Finding the biaxial strain in the (001) plane that gives ZnSe (rock salt) a chosen density

The question here is at which biaxial strain in the (001) plane the density of ZnSe (rock salt) reaches 6.09 g/cm³, within 0.01 g/cm³. We answer it with PET-OMat-S calculations in UPET. Keep in mind that calculations can be run only at 0, +1, +2 and +3 %, so the answer has to be one of these settings.

The search begins at 0 %, with a result of 6.16 g/cm³. The result so far is too high, and stretching a crystal usually lowers its density. On that basis the search continues with +2 %, which returns 6.02 g/cm³. The last two points, joined by a straight line, suggest about +1.0 %. We take the nearest available setting, +1 %, which gives 6.09 g/cm³. This meets the target of 6.09 g/cm³ within the tolerance, so no further runs are needed.